Which of 11 crystals of space group Pm reaches a band gap of 0.986 eV, within 0.200 eV? We compute candidates one by one using PBE in VASP 6.6.1. We take structures that were relaxed beforehand with PBEsol, not with the method of these calculations.

The mean atomic mass is already known for every candidate:

```
candidate      mean atomic mass (u)
Ca4BrClF6                      32.5
BaSrAl2As2                     71.5
Al2Ga4Sb2PN3                   54.1
Zn3CdSe4                       78.1
WSiO5                          41.7
LaLuY2O6                       58.8
Nb3CoNi4Si4                    57.1
CuAg2AuPd2Sn2                 115.8
BaCaTi2O6                      36.9
TaVO5                          44.6
Ru3Mo3P2                       81.6
```

For crystals of space group Pm, earlier results link a higher mean atomic mass to a smaller band gap in most cases. That guides which candidate comes next.

The calculation for Nb3CoNi4Si4, our first pick, gives 0.000 eV. Since the value is too low, we try TaVO5, which has a lower mean atomic mass (44.6 u). Result: 0.874 eV. The result meets the target of 0.986 eV, so this crystal is the answer.